Here is how I searched 13 crystals of space group Pmm2 that contain arsenic for a volume per atom of 34.30 Å³, to within 0.40 Å³. Each candidate was calculated separately with PET-OMat-S in UPET. For guidance I used the known mean atomic mass of each candidate, given in this table.

```
candidate,mean atomic mass (u)
TaGaCd2As4,96.9
AlIn5As6,87.6
AlInAsP,61.9
Al8As7P,48.2
Al2In2BiSbAs2,95.5
In3AsP2,80.2
Ga4SbAs2P,72.7
LaYRh2As2,97.2
In4SbAs2P,95.2
GaIn3Sb2As2,100.9
Al4SbAs2P,51.3
Ga2In2Bi3As,133.9
In2B2AsP3,52.4
```

I chose with one rule in mind: for crystals of space group Pmm2 that contain arsenic, earlier results show the mean atomic mass and the volume per atom mostly rise together, so a higher mean atomic mass points to a larger volume per atom.

I started with TaGaCd2As4, whose volume per atom came out at 26.98 Å³. Too low. Next I took Ga2In2Bi3As, whose mean atomic mass is higher (133.9 u), and got 34.24 Å³. That makes this the crystal I was after, matching 34.30 Å³ closely enough.